### Finding the pressure that gives Co2Ni2SiGe (P-6m2) a desired change in volume per atom

At which pressure does the change in volume per atom of Co2Ni2SiGe (P-6m2) come to -2.8 %, within a tolerance of 0.1 %? To answer this, a series of PET-OMat-S calculations was run in UPET. Calculations are available only at 2, 4, 6 and 8 GPa, so the answer can be given only in terms of these settings.

At 4 GPa, the initial run produces -1.9 %.

Since the result is too high and the direction of change is not yet known, a second run is carried out at 8 GPa, which yields -3.6 %.

From a straight line through the last two results, the target should be reached at about 6.1 GPa, and the run at the nearest available setting, 6 GPa, yields -2.8 %.

Since this agrees with the target of -2.8 % within the tolerance, no further runs are needed.